Search over share of P replaced by As for a given volume per atom of B2PN (P3m1)

The question addressed here is which share of P replaced by As gives B2PN (P3m1) a volume per atom of 9.7 Å³, to within 0.1 Å³. Runs are carried out with MACE-MPA-0 in MACE. Runs may be carried out at 0, 33.3, 66.7 and 100 %, and at no other settings.

Starting at 33.3 % yields 9.3 Å³.
This is below the target, and a single run does not show which way to move, so a second run is made at 100 %. It gives 10.1 Å³.
The last two points, joined by a straight line, meet the target at around 67 %. Taking the nearest available setting, 66.7 %, the result is 9.7 Å³.
That lies within tolerance of the target of 9.7 Å³, and the search stops after three runs.

All runs discussed in this section are collected in the table below, in chronological order.

| share replaced (%) | volume per atom (Å³) |
|---|---|
| 33.3 | 9.3 |
| 100 | 10.1 |
| 66.7 | 9.7 |